### Screening crystals of space group Cm that contain oxygen by effective electron mass

Which of 13 crystals of space group Cm that contain oxygen had an effective electron mass of 0.278 mₑ, within 0.020 mₑ? We calculated one candidate after another with PBE in VASP.

Each candidate's band gap, taken from earlier calculations, is given in the table.

| candidate | band gap (eV) |
|---|---|
| LuAlGaInO6 | 2.24 |
| MgMnO2 | 0.37 |
| ZnGa2Cd2GeO8 | 0.58 |
| ScZn2Al3O8 | 2.80 |
| Zn4GeSn3O12 | 1.54 |
| ZnSn2PbO6 | 1.98 |
| BiSb3PClO4 | 0.57 |
| MgZn6CdO8 | 0.77 |
| CaZnCd2O4 | 0.72 |
| Mg2SiGeO6 | 3.17 |
| Mg2Zn2Cd2S5O | 1.29 |
| W2TeO9 | 1.37 |
| ScTa2GaO8 | 3.52 |

The choice was guided by earlier results for crystals of space group Cm that contain oxygen: a larger band gap mostly went with a larger effective electron mass.

For the first candidate, Mg2SiGeO6, the effective electron mass came out as 0.366 mₑ. The result was above the target, so ScZn2Al3O8 came next, at a smaller band gap of 2.80 eV. It gave 0.365 mₑ. The value exceeded the target, so we moved to a smaller band gap and took ZnSn2PbO6 (1.98 eV), which gave 0.443 mₑ. The result for ZnSn2PbO6 moved away from the target, against the rule of thumb, so the band gap was not all that counted. The search went on. To bring the value down, we picked Zn4GeSn3O12, with a smaller band gap of 1.54 eV, and obtained 0.292 mₑ. It met the target of 0.278 mₑ, so no further crystals were examined.